**Finding the right pressure for a chosen isotopically pure lattice thermal conductivity at 300 K in WS2 (P6_3/mmc)**

The aim is to find the pressure that gives WS2 (P6_3/mmc) an isotopically pure lattice thermal conductivity at 300 K of 190.53 W/(m K), within 1.00 W/(m K). This is worked out with a series of calculations using rev-vdW-DF2 in Quantum ESPRESSO. The choice is limited to the settings that can actually be calculated, namely 0, 2, 4 and 6 GPa.

We start at 0 GPa and get 166.39 W/(m K). The opening run sat at one end of the range of settings, and its value was too low. With only one direction left to explore, we move to 2 GPa, which produces 173.97 W/(m K). A linear estimate from the last two runs points to about 6.4 GPa. The nearest setting we can use is 6 GPa, and it gives 190.51 W/(m K). This is close enough to the target of 190.53 W/(m K), and the search stops.

The table below lists every run described above, in the order in which they were made.

\begin{tabular}{lr}
\hline
pressure (GPa) & lattice thermal conductivity at 300 K, single isotopes (W/(m K)) \\
\hline
0 & 166.39 \\
2 & 173.97 \\
6 & 190.51 \\
\hline
\end{tabular}